### Choosing the biaxial strain in its plane at which Bi2Te2Se (single layer) attains a required film height

We want the biaxial strain in its plane at which Bi2Te2Se (single layer) has a film height of 7.120 Å, within 0.010 Å. To find it, runs are made with MACE-MPA-0 in MACE. Calculations can be run only at the following settings: 0, +0.8, +1.6 and +2.4 %.

The search starts at +0.8 %. The result there is 7.185 Å. That is too high, and one run does not show which way to go, so a second run is made at +2.4 %. It gives 7.040 Å. From the last two runs, a linear estimate places the target near +1.52 %. The run at +1.6 %, the nearest available, yields 7.114 Å. Since this is close enough to 7.120 Å, the search ends at this point.